Which of 12 crystals of three elements has a minimum direct gap of 1.4 eV, to within 0.2 eV? Each candidate is calculated in turn with PBEsol in Quantum ESPRESSO.

Each candidate's formation energy is already known from earlier work and is given in the table below.

```
candidate  structure  formation energy (eV/atom)
HfSi2O6           C2                     -3.0218
Y2Si2O7       P2_1/m                     -3.3221
AlBiO3        I4/mcm                     -2.1425
ScNbO4         P-4m2                     -3.0626
CrPbO4          Pnma                     -1.7038
CsPbI3          Pnma                     -1.2263
LiInC       P6_3/mmc                      0.6714
AgAu3O2         R-3m                      0.0447
HfSiO4            P2                     -3.0880
Al2InN3         C2/m                     -0.6911
Mg2Zn3O5       I-4m2                     -1.9370
Sr3AsCl3       Pm-3m                     -2.0855
```

Among crystals of three elements, a higher formation energy has mostly gone with a smaller minimum direct gap in earlier results. The search uses this to pick the next candidate.

The first candidate is AlBiO3, with a minimum direct gap of 1.7 eV.

This is too high, so a crystal with a higher formation energy is tried next: Mg2Zn3O5, whose formation energy is -1.9370 eV/atom. It gives 1.4 eV.

This is the crystal being sought, so the search ends here.